Using ABINIT 10.8.3 with PBEsol, we calculate the band gap of one candidate at a time until one of the 12 crystals that contain calcium comes within 0.200 eV of 4.436 eV. From earlier calculations we already know the formation energy of every candidate. These values are collected in the following table.

| candidate | structure | formation energy (eV/atom) |
|---|---|---|
| CaPd2 | cubic Laves | -0.6800 |
| CaSi2 | CdI2 type | -0.4113 |
| BaCaHfSnO6 | F-43m | -2.8016 |
| CaZnO2 | C2/m | -2.1841 |
| CaSi2 | I4_1/amd | -0.4232 |
| CaPbF4 | R-3m | -3.1719 |
| KCaNbPbO6 | F-43m | -2.0736 |
| Ca2TiSnO6 | Pmm2 | -2.6774 |
| CaPt2 | cubic Laves | -0.9159 |
| SrCaGaSbO6 | I-4 | -2.2799 |
| CaMg4Sc | P-6m2 | -0.0219 |
| Ca2TeSe | P4/mmm | -1.8243 |

Earlier results for crystals that contain calcium suggest a trend: a higher formation energy usually comes with a smaller band gap. The choice of candidates follows this trend.

We start with KCaNbPbO6. Its band gap is 1.746 eV.

Since we are below the target, we move to a lower formation energy. The candidate is CaPbF4 (-3.1719 eV/atom), and it gives 4.515 eV.

This crystal meets the target of 4.436 eV within the tolerance, so it is the one we were looking for. The search took two runs.